This section follows a search for the shear strain between [100] and [001] at which the mean nearest-neighbour distance of Cd3Ni3Au2 (Pmmm) equals 2.732 Å within 0.001 Å, using PBE in the unnamed plane-wave code. It is worth keeping in mind that the runs are limited to a fixed set of settings, namely 0, +1.12, +2.25 and +3.38 %.

The first run, at 0 %, gives 2.751 Å.

Since the first run, made at the end of the range, gave a value that was too high, every setting that could lower it lies on the same side. We take +1.12 % next and find 2.741 Å.

From a straight line through the two latest points, the target should lie near +2.1 %. The closest setting available, +2.25 %, yields 2.732 Å.

Since this lies within the tolerance, no further runs are needed. In total the search took three runs.